### Searching among crystals that contain strontium for a particular longitudinal speed of sound

I had 9 crystals that contain strontium and wanted one with a longitudinal speed of sound of 4.77 km/s, give or take 0.06 km/s. Using HSE06 in the unnamed code, I calculated the longitudinal speed of sound for one candidate after another.

I started from earlier calculations, which provide the volume per atom of every candidate, as listed below.

| candidate | structure | volume per atom (Å³) |
|---|---|---|
| BaSrZrPdO6 | F-43m | 13.206 |
| BaSrO2 | P-3m1 | 18.612 |
| SrO | NiAs type | 16.855 |
| SrMnWO6 | P312 | 13.273 |
| BaSrO2 | P-6m2 | 18.601 |
| Sr2NiCuSb2 | P-6m2 | 25.852 |
| BaSrCa2Sb2O | Imm2 | 29.907 |
| BaSrAgSbO6 | I-4 | 13.939 |
| Sr4MnCuO6 | C2/m | 15.034 |

Earlier results for crystals that contain strontium show that those with a larger volume per atom mostly have a lower longitudinal speed of sound, and I used this to guide my choice. First up is Sr4MnCuO6, with a longitudinal speed of sound of 5.43 km/s. The value is too high, so the next candidate has a larger volume per atom: BaSrO2 (P-3m1), at 18.612 Å³, giving 4.76 km/s. That value is what I was looking for, so the search ends with this crystal.